We look for a crystal among 13 crystals of space group Pm-3m with a Young's modulus of 155 GPa. A result within 7 GPa counts. Each candidate is calculated on its own with PET-OMAD-S in UPET.

Earlier calculations give the mean nearest-neighbour distance for each candidate. They are listed in the table below.

```
candidate,mean nearest-neighbour distance (Å)
Sc3AlC,2.4186
Sc4SbAs3,2.7626
CsRb3H4,3.0167
Na4H3I,2.8177
Na4Br3Cl,2.9309
Ca3BiN,2.6225
ScHf3N4,2.2421
K4H3Br,3.0404
Ba3CdO4,2.6792
Lu3TlC,2.5575
KAg3Br4,2.9296
Pb4SeS3,2.9787
K4ICl3,3.2476
```

I used a trend from earlier results for crystals of space group Pm-3m. In these, a larger mean nearest-neighbour distance mostly comes with a lower Young's modulus.

Our first candidate is Na4H3I, with a calculated Young's modulus of 29 GPa. Since the result is too low, we look for a smaller mean nearest-neighbour distance. Lu3TlC has 2.5575 Å. Its result is 157 GPa. That matches the target of 155 GPa within the tolerance. The search ends with this crystal.